For NiB (Cmcm), which pressure gives a volume per atom of 7.993 Å³, within 0.020 Å³? I find out by running PET-OMat-S calculations in UPET 0.3.1. Runs are available at 0, 3, 6, 9 and 12 GPa and at no other setting.

The first calculation is at 3 GPa. It gives 7.933 Å³.
With the value too low, I look at what we know: pressure lowers the volume per atom. This points me to 0 GPa, and that run gives 8.025 Å³.
The search ends without a match. The target of 7.993 Å³ lies between the results for 0 GPa and 3 GPa, which are neighbours, yet both miss the tolerance. I report 0 GPa as the closest, with 8.025 Å³. Interpolating linearly between the two gives about 1.0 GPa.